The goal is to find the strain along [0001] under uniaxial stress at which the volume per atom for Al4C3 (R-3m) comes to 11.407 Å³, within 0.020 Å³. I ran PET-OMAD-S calculations in UPET 0.3.1 at several settings. The calculations can only be done at -2, -1, 0, +1 and +2 %. Any answer has to come from that set.

The first run, at 0 %, gives 11.488 Å³. The current value is too high, and stretching a crystal usually gives it more volume. That makes -2 % the sensible next step. It gave 11.318 Å³.

From the last two runs, a linear estimate gives about -1.0 %. The next run is at -1 %, the closest setting available, and it gives 11.401 Å³. That's within the tolerance, so the search is done.